# Looking through crystals that contain oxygen for the right density

To find which of 8 crystals that contain oxygen has a density within 0.2 g/cm³ of 8.3 g/cm³, I calculated the candidates in turn with PBE, using VASP. These are the candidates, each with its known mean atomic mass:

| candidate | structure | mean atomic mass (u) |
|---|---|---|
| Be3Te2O | P4mm | 49.7 |
| Ta4O | P-43m | 148.0 |
| Rb3NaO2 | P-3m1 | 51.9 |
| Ho2O | Cm | 115.3 |
| NiO | zinc blende | 37.3 |
| HfO2 | Cm | 70.2 |
| BaErO4 | F-43m | 61.4 |
| InCu3O3 | R-3m | 50.5 |

The choice was guided by earlier results on crystals that contain oxygen: those with a higher mean atomic mass mostly also have a higher density.

I started with InCu3O3, whose density came out at 6.5 g/cm³. That was too low. I tried HfO2 next, with a mean atomic mass of 70.2 u, which is higher, and found 6.8 g/cm³. Too low. Next I took Ho2O, whose mean atomic mass is higher (115.3 u), and got 10.0 g/cm³. I've now made three runs in total and found no crystal that fits. Given the rule I followed in choosing candidates, the results point to a mean atomic mass somewhere from 70.2 u to 115.3 u, yet no remaining candidate sits in that interval. HfO2 came nearest, with 6.8 g/cm³.